Change in volume per atom of Al (fcc) versus pressure: search for a target value

Runs with PET-OMat-S in UPET determine at which pressure the change in volume per atom of Al (fcc) comes to -1.92 %, within 0.20 %. Calculations are available only at 1.5, 3, 4.5 and 6 GPa.

We start at 6 GPa and obtain -6.15 %. With the value of the first run too low at the extreme setting, the search can proceed in one direction only. It continues with 4.5 GPa, giving -4.94 %. By linear estimate from the last two runs, the target lies at about 0.8 GPa. The run at 1.5 GPa, the nearest setting available, gives -1.85 %. The result meets the target of -1.92 % within tolerance, so the search stops here, after three runs.

Summary of all runs in order of execution:

```
pressure (GPa)	change in volume (%)
6	-6.15
4.5	-4.94
1.5	-1.85
```